On the pressure required for a prescribed maximum zone-centre phonon frequency without LO shift of BP (wurtzite)

At which pressure does the maximum zone-centre phonon frequency without LO shift of BP (wurtzite) attain 839.56 cm⁻¹, within a tolerance of 2.00 cm⁻¹? This question is addressed by WC calculations in SIESTA 5.4.2. The set of settings at which runs were possible comprises 0, 2.5, 5, 7.5 and 10 GPa and no others.

The search starts at 0 GPa and returns 819.87 cm⁻¹. A result that is too low at the outermost setting leaves only one direction open. The subsequent run therefore used 2.5 GPa, for which the value was 830.08 cm⁻¹. A straight line through the last two runs reaches the target at approximately 4.8 GPa. The nearest available setting, 5 GPa, gives 840.69 cm⁻¹. With this result inside the tolerance, the search is complete after three runs in total.